For Al4GaP5 (I-4m2), the volume per atom should reach 21.54 Å³, within 0.02 Å³. The biaxial strain in the (001) plane needed is found with GFN1-xTB in tblite 0.8.0. The choice is limited to -1, -0.5, 0, +0.5 and +1 %, since runs are possible only there.

At 0 %, the first run gives 21.64 Å³.
-1 % comes next and gives 21.42 Å³. It was chosen because the value so far is too high and stretching a crystal usually gives it more volume.
By a straight line through the last two points the target lies at about -0.45 %. The run at -0.5 %, nearest to it, gives 21.53 Å³.
That is close enough to 21.54 Å³. The search needed three runs in all.